The task is to find the strain along [100] under uniaxial stress that brings the minimum direct gap of Mg2ZnCdSe4 (Pm) to 2.222 eV, within 0.009 eV, using r2SCAN+D3(BJ) in the unnamed code. The runs available to us cover -2, -1, 0, +1 and +2 %, and nothing in between.

At 0 %, the first calculation comes out at 2.203 eV. That's too low, and from one run we can't tell which way to move, so the next run is at +2 %. It gives 2.092 eV. Wrong direction. The next run is on the other side, at -2 %, which gives 2.292 eV. Put a straight line through the last two results and it crosses the target around -0.6 %. The closest setting on offer is -1 %, which gives 2.250 eV. Here the target, 2.222 eV, is bracketed by -1 % and 0 %, and there is nothing available in between. Neither result is close enough. 0 % comes nearest, at 2.203 eV. Interpolating linearly, the target would sit at roughly -0.4 %.

To keep track, the table below lists every run in the order we made them.

| strain (%) | minimum direct gap (eV) |
|---|---|
| 0 | 2.203 |
| 2 | 2.092 |
| -2 | 2.292 |
| -1 | 2.250 |